The question is at which biaxial strain in the (001) plane the density of Si2GeO6 (C2) reaches 2.99 g/cm³, within 0.01 g/cm³. Calculations with SevenNet-0 in SevenNet 0.13.0 answer it. Calculations are available only at 0, +0.75, +1.5 and +2.25 %, so the answer must be chosen from these settings.

In the first run, at 0 %, the value obtained is 3.03 g/cm³. The value so far is too high. Since stretching a crystal usually lowers its density, the next run uses +1.5 %, which gives 2.96 g/cm³.

A straight line through the two latest results gives about +0.86 % for the target. The nearest available setting, +0.75 %, yields 2.99 g/cm³. With 2.99 g/cm³ at +0.75 %, the target of 2.99 g/cm³ is met after three runs.